**Crystals that contain magnesium: crystal with a given minimum direct gap**

We seek, among 10 crystals that contain magnesium, one whose minimum direct gap is 1.2 eV within 0.1 eV, calculating the minimum direct gap of one candidate at a time with PBE in VASP 6.6.1. The table lists the volume per atom of each candidate as obtained in earlier calculations.

\begin{tabular}{lrr}
\hline
candidate & structure & volume per atom (Å³) \\
\hline
Mg2SiSnN4 & I-4 & 12.5 \\
MgZn4O5 & I-4m2 & 12.3 \\
MgCd4TeS4 & I-4m2 & 27.2 \\
K2Mg2BiSb & P4mm & 33.5 \\
Mg2AsBr & R-3m & 23.3 \\
MgCd2MoO6 & I4/m & 11.9 \\
MgGa2O4 & Imma & 10.5 \\
MgCd3SeS3 & Pm & 26.3 \\
MgScGaSnN4 & Pm & 13.8 \\
MgHgS2 & R3m & 24.9 \\
\hline
\end{tabular}

In earlier results for crystals that contain magnesium, the minimum direct gap is mostly smaller where the volume per atom is larger. This is used to select among the candidates.

First candidate: Mg2SiSnN4, with a minimum direct gap of 2.3 eV. Too high. Next candidate, larger in volume per atom: MgCd3SeS3 (26.3 Å³), with 1.2 eV. The result matches the target 1.2 eV, so this is the crystal looked for. The search stops after two runs.